We ask at which biaxial strain in the (11-20) plane the mean nearest-neighbour distance of HgTe (wurtzite) reaches 2.888 Å, within 0.002 Å. We answer this with PBE calculations in VASP 6.6.1. Calculations are available only at -1.2, 0, +1.2 and +2.4 %.

The first run, at 0 %, gives 2.882 Å.

The result to date is too low. The next step follows from the fact that stretching a crystal usually moves its atoms apart. Setting +1.2 % gives 2.889 Å.

The result 2.889 Å at +1.2 % lies within the tolerance. The search ends after two runs.

By interpolation, the setting for exactly 2.888 Å is about +1.03 %.